### Which of the crystals of four elements has the minimum direct gap I want?

Here the task is to find, among 14 crystals of four elements, a crystal whose minimum direct gap is 2.51 eV, with a tolerance of 0.10 eV. Each candidate is calculated separately with r2SCAN, running the unnamed code.

From earlier calculations I already know the formation energy of each candidate:

| candidate | formation energy (eV/atom) |
|---|---|
| ZnCdSi2As4 (I-4) | -0.234 |
| Na2TaNbO6 (P4/mmm) | -2.791 |
| SiGeSnN4 (Cm) | -0.186 |
| Ba2GaSbO6 (P4/mmm) | -2.387 |
| AlBPN (P3m1) | -0.874 |
| MgCd2SeS2 (Imm2) | -1.060 |
| NaCuH2S2 (C2) | -0.442 |
| MgHfAl2O6 (R32) | -3.237 |
| Ba2CdSe2F2 (P-4m2) | -2.704 |
| La2TiFeS6 (Fm-3m) | -1.577 |
| ScZnAlO4 (R3m) | -3.012 |
| ScInSi2O7 (C2) | -2.976 |
| CaLa2SiO6 (R-3) | -3.412 |
| LiTi2BiO6 (P4/mmm) | -2.546 |

I rely on a pattern seen earlier for crystals of four elements: those with a higher formation energy mostly show a smaller minimum direct gap.

For AlBPN, the first candidate, I find 1.66 eV. The value falls short, so I look for a lower formation energy and pick La2TiFeS6, at -1.577 eV/atom. Its result is 0.58 eV. Contrary to what the rule of thumb suggests, La2TiFeS6 is further from the target than before. The formation energy alone does not settle the matter, so I go on. Since the value lies below the target, I choose a crystal with a lower formation energy. This is MgHfAl2O6 (-3.237 eV/atom), which gives 4.53 eV. From a linear estimate based on the last two results, the target should lie near a formation energy of -2.388 eV/atom. The closest remaining candidate is Ba2GaSbO6 (-2.387 eV/atom). It gives 1.21 eV. Drawing a straight line through the two latest points, I expect the target at a formation energy of about -2.720 eV/atom. I take Ba2CdSe2F2, at -2.704 eV/atom, the nearest one left, and obtain 2.39 eV. A straight line through the last two results puts the target at a formation energy of about -2.736 eV/atom. Of the crystals left, Na2TaNbO6 comes nearest, at -2.791 eV/atom, and it gives 2.50 eV. That meets the target 2.51 eV within the tolerance, so the search ends with this crystal.